Problem: find the pressure at which the mean nearest-neighbour distance of MgPbS2 (R3m) reaches 2.46 Å within 0.01 Å. The mean nearest-neighbour distance is calculated with rev-vdW-DF2 in VASP. The set of permitted settings is restricted to 0, 1.5, 3 and 6 GPa.

At 3 GPa the calculation yields 2.50 Å.

The setting 6 GPa is chosen next, since the value so far is too high and pressure usually brings the atoms closer together. The calculation at 6 GPa gives 2.46 Å.

With this result the target of 2.46 Å is reached within the tolerance, and the search stops.